Which of the 8 crystals of space group R3m that contain sulfur has an elastic constant C13 of 47.1 GPa, within 0.4 GPa, is found by calculating candidates in turn with PBEsol in Quantum ESPRESSO 7.5.

Previous calculations provide the mean nearest-neighbour distance of all candidates. They are collected in the following table.

| candidate | mean nearest-neighbour distance (Å) |
|---|---|
| ZnAlSbS | 2.4139 |
| ZnAlAsS | 2.3546 |
| ZnAlPS | 2.3138 |
| ZnCdSeS | 2.4386 |
| Zn3CdSeS3 | 2.3699 |
| ZnS | 2.3178 |
| InCdAsS | 2.5573 |
| MgZnSeS | 2.4146 |

Earlier results for crystals of space group R3m that contain sulfur show that those with a larger mean nearest-neighbour distance mostly have a lower elastic constant C13. This guides the choice of the next candidate.

1. The first candidate is ZnCdSeS. Its elastic constant C13 comes out at 42.8 GPa.
2. Since the value is below the target, we move to a smaller mean nearest-neighbour distance and take Zn3CdSeS3, whose mean nearest-neighbour distance is 2.3699 Å. The result is 44.5 GPa.
3. Too low. Next is a crystal with a smaller mean nearest-neighbour distance, namely ZnS (2.3178 Å), which gives 47.0 GPa.

ZnS meets the target with 47.0 GPa, after three runs.